A target effective hole mass among crystals that contain silicon

Using ABINIT at the PBE level, we looked for a crystal among 14 crystals that contain silicon whose effective hole mass is 0.381 mₑ, within 0.080 mₑ, one calculation at a time.

The table gives the band gap of each candidate, taken from earlier calculations.

```
candidate	band gap (eV)
SiGe (wurtzite)	0.38
Si3SnC4 (P-43m)	1.76
SiGeO4 (C222_1)	4.25
Zr2SiGeO8 (Cmm2)	2.49
SiC7 (P-43m)	2.69
SiC (zinc blende)	1.38
Si5GeN8 (Pm)	3.92
Zr2TiSiO8 (Cmm2)	2.21
TiSiSN2 (Cm)	1.31
SiGeO4 (I4_1md)	2.68
ZrSi3GeSnN8 (Pm)	1.91
Zr2HfSiO8 (Cmm2)	2.58
Si5GeC6 (P3m1)	1.76
HfSiC2 (P6_3mc)	1.07
```

The choice is guided by earlier results for crystals that contain silicon: in these, a larger band gap usually comes with a larger effective hole mass.

For Zr2TiSiO8, the first candidate, the effective hole mass is 2.480 mₑ. The result is above the target, so we moved to SiGe, whose band gap is smaller at 0.38 eV. It gives 0.152 mₑ. Too low. A larger band gap should help, so HfSiC2 (1.07 eV) comes next, giving 0.421 mₑ. This meets the target of 0.381 mₑ, so it is the crystal in question.